Among 10 crystals of space group I4_1/amd, one is sought whose volume per atom equals 14.3 Å³ within 0.2 Å³. The candidates are calculated one after the other with PBE+U in VASP. The mean atomic mass is known for every candidate and is given in the following table.

```
candidate  mean atomic mass (u)
Ni2AsO5                   34.04
Mn2Re2O7                  54.03
Gd2Ru2O7                  57.15
EuCo9Sn2                  76.65
VAl2O5                    23.11
Fe2Cu2O3                  40.97
GdGa2Pd9                 104.54
NdVO4                     43.20
ZnCr2O4                   33.34
MgNi2O4                   29.38
```

Earlier results for crystals of space group I4_1/amd show that those with a higher mean atomic mass mostly have a larger volume per atom. This guides the choice of candidates.

The search begins with ZnCr2O4. Its volume per atom is calculated to be 10.9 Å³. Since the value is too low, a candidate with a higher mean atomic mass is chosen, namely Gd2Ru2O7 (57.15 u). The calculation gives 12.4 Å³. As the value falls short of the target, the next candidate should have a higher mean atomic mass. This is EuCo9Sn2, at 76.65 u, which gives 14.4 Å³. The search is thus complete: this crystal meets the requirement within the tolerance.